Our aim is a volume per atom of 15.307 Å³ for HfAlNi (P-62m), within 0.004 Å³. The setting to vary is the strain along [1-100] under uniaxial stress, and each run is an r2SCAN calculation in VASP 6.6.1. Runs can be done at -3.6, -2.4, -1.2 and 0 %, but not at any setting in between or beyond.

Our starting point is 0 %, which gives 15.357 Å³.

The value we have is too high, and we know that stretching a crystal usually gives it more volume. That points us to -1.2 %. This run gives 15.325 Å³.

Drawing a straight line through the last two points puts the target near -1.9 %, so we run at -2.4 %, the closest setting available, and get 15.308 Å³.

This result is close enough, so no further runs are needed.